At which share of Si replaced by Ge does Li2Si2O5 (Ccc2) have a density of 3.37 g/cm³, to within 0.05 g/cm³? Calculations with SevenNet-0+D3(BJ) in SevenNet are used to answer this. Runs are possible only at the following settings: 0, 25, 50, 75 and 100 %.

At 50 %, the first result is 2.99 g/cm³. The result lies below the target. To find out which way to move, a second run is made at 25 %, giving 2.72 g/cm³. Following a linear estimate from the last two results, the target lies near 85 %, so the next run is at 75 %. It gives 3.24 g/cm³. Going further in the same direction, the run at 100 % gives 3.48 g/cm³. No available setting gives a result within the tolerance. The target 3.37 g/cm³ falls between the results for 75 % and 100 %, two neighbours, and 100 % comes closest at 3.48 g/cm³. Interpolating in a straight line gives about 89 %.